One at a time, 14 crystals of space group Imm2 that contain oxygen are calculated with PBE in VASP until one has a formation energy of -1.72 eV/atom, within 0.07 eV/atom. The table lists the volume per atom for each candidate, taken from earlier calculations.

| candidate | volume per atom (Å³) |
|---|---|
| SrRu2PbO6 | 12.56 |
| ZnCdSn2O4 | 18.64 |
| Na2La2Sb2O | 27.46 |
| Sn2Pb4P2O13 | 12.81 |
| MgCu2O3 | 11.87 |
| ZrTi2SnO8 | 11.79 |
| Ca6SiGeO2 | 21.25 |
| Cs2La2Sb2O | 35.95 |
| Na2Bi2S3O | 22.31 |
| BaSrRu2O6 | 12.91 |
| HfTi2SnO8 | 11.70 |
| K2La2Sb2O | 31.00 |
| BaCaRu2O6 | 12.61 |
| Rb2La2Sb2O | 33.15 |

Earlier results for crystals of space group Imm2 that contain oxygen show that those with a larger volume per atom mostly have a higher formation energy. This guides the choice here, though the rule is drawn from crystals of space group Imm2 that contain oxygen only. The first candidate is Na2La2Sb2O, with a formation energy of -1.41 eV/atom. Since the value is too high, Na2Bi2S3O is chosen for its smaller volume per atom of 22.31 Å³. Its result is -0.79 eV/atom. Na2Bi2S3O does not follow the guide: its result is further off. Volume per atom alone does not decide the matter, and the search continues. Since the value is too high, HfTi2SnO8 is chosen for its smaller volume per atom of 11.70 Å³. Its result is -2.78 eV/atom. Joining the last two points with a straight line gives a volume per atom near 17.35 Å³. ZnCdSn2O4, with 18.64 Å³, is nearest among the rest and gives -1.08 eV/atom. Too high. The next candidate should have a smaller volume per atom, so ZrTi2SnO8 (11.79 Å³) is tried. It gives -2.75 eV/atom. Since the value is too low, BaSrRu2O6 is chosen for its larger volume per atom of 12.91 Å³. Its result is -1.76 eV/atom. This crystal is the one sought. The search is complete after six runs.